This search looks for the pressure at which the lattice parameter a of TaAl3 (I4/mmm) comes to 3.8560 Å, within 0.0060 Å. Each run uses PBE in ABINIT. Only the values 0, 4, 8 and 16 GPa can be sampled in the calculations.

The search begins at 16 GPa, which gives 3.7334 Å.

The last value was too low. It is known that pressure usually shortens the lattice parameters. This points to 4 GPa as the next setting. The run gave 3.8211 Å.

The last two runs, joined by a straight line, point to about -0.8 GPa. At 0 GPa, the nearest available setting, the result is 3.8571 Å.

The value is within the tolerance. No further runs are needed. The search took three runs.